Candidate by candidate, r2SCAN calculations in VASP 6.6.1 test 12 films that contain selenium for an ionisation energy within 0.1 eV of 5.0 eV. The structures come from an earlier relaxation with PBEsol. Each candidate's band gap comes from earlier calculations and appears in the table below.

| candidate | crystal structure | film | band gap (eV) |
|---|---|---|---|
| Bi2SeO2(101) | I4/mmm | 11.1 Å | 1.750 |
| ZnCd4Se2S3(100) | Imm2 | 8.2 Å | 2.135 |
| Zn3Cd2SeS4(11-20) | R3m | 5.9 Å | 2.422 |
| Mg3Se2S(100) | I-4m2 | 4.1 Å | 3.747 |
| GeSe2(110) | I-42d | 6.1 Å | 1.609 |
| Cd5SeS4(11-20) | R3m | 8.3 Å | 2.052 |
| Cd3Se2S(010) | Imm2 | 6.4 Å | 2.027 |
| Si5Se2O8(001) | – | 9 Å, Se at the surface | 2.864 |
| AuSe(010) | C2/m | 7.5 Å | 0.000 |
| Hf5Se2O8(100) | – | 12 Å, Se at the surface | 0.623 |
| Te8Se(100) | C2 | 14.8 Å | 0.657 |
| Cd2TeSe(11-20) | P3m1 | 8.9 Å | 1.970 |

For films that contain selenium, earlier results link the two properties: where the band gap is larger, the ionisation energy is mostly higher too. That pattern steers the search. The search starts with Cd3Se2S(010). Its ionisation energy is 6.0 eV. That is too high, so we pick a crystal with a smaller band gap: Hf5Se2O8(100), with 0.623 eV. It gives 5.6 eV. Too high. We turn to AuSe(010), whose band gap is smaller at 0.000 eV, and obtain 5.1 eV. With that, the search finds its crystal and ends.